## The strain along [100] under uniaxial stress at which Al2GaInN4 (P-42m) reaches a desired uniaxial stress

At which strain along [100] under uniaxial stress does the uniaxial stress of Al2GaInN4 (P-42m) reach -2.66 GPa, within 0.30 GPa? Calculations with PBE in VASP 6.6.1 answer this. We can compute the crystal only at -2, -1, +1 and +2 %.

We start at +2 % and obtain 3.19 GPa.

So far the result is too high, and physics points the way: more stretching needs more tensile stress. The search therefore tries +1 % and obtains 1.55 GPa.

A straight line through the last two runs reaches the target at about -1.6 %. The nearest available setting is -2 %, and it gives -2.81 GPa.

The value falls inside the tolerance around the target, which ends the search after three runs.